## A crystal with a chosen minimum direct gap among crystals of space group I-4 that contain oxygen

Which of these 12 crystals of space group I-4 that contain oxygen comes to a minimum direct gap of 3.4 eV, within 0.1 eV? Each is calculated in turn with PBE using GPAW 26.7.0. The geometries come from an earlier relaxation with PBEsol.

For every candidate, the mean atomic mass is known in advance:

\begin{tabular}{lr}
\hline
candidate & mean atomic mass (u) \\
\hline
TiSiO4 & 23 \\
BaW2PbO8 & 70 \\
BPO4 & 18 \\
ScHf2TaO8 & 59 \\
SrZrHfPbO6 & 66 \\
GaPO4 & 27 \\
VBO4 & 21 \\
LiLaMo2O8 & 39 \\
MgZn4O5 & 37 \\
AlPO4 & 20 \\
MgSO4 & 20 \\
SiPbO4 & 50 \\
\hline
\end{tabular}

Earlier results for crystals of space group I-4 that contain oxygen show that those with a higher mean atomic mass mostly have a smaller minimum direct gap. This guides the choice among the candidates. Starting with TiSiO4, we obtain a minimum direct gap of 4.2 eV. The last value is too high. A higher mean atomic mass points to GaPO4, at 27 u, which gives 5.3 eV. Contrary to the expectation from its mean atomic mass, GaPO4 is further from the target. We continue with this in mind. Since the value exceeds the target, LiLaMo2O8 follows, with a higher mean atomic mass of 39 u. It yields 3.4 eV. This crystal is therefore the one sought, and the search ends after three runs.